### Finding the biaxial strain in the (0001) plane that gives WTeSe (P6_3mc) a chosen volume per atom

This section searches for the biaxial strain in the (0001) plane that gives WTeSe (P6_3mc) a volume per atom of 22.6 Å³, within 0.1 Å³, using PET-OMat-S+D3(BJ) in UPET 0.3.1. The workflow can run calculations only at -1.5, -0.75, 0, +0.75 and +1.5 %.

A first run at 0 % yields 22.1 Å³.

The current value is too low. Since stretching a crystal usually gives it more volume, the next setting has to lie on the side that corrects this, which is +1.5 %. It gives 22.6 Å³. With that, the target is reached within the tolerance and the workflow stops.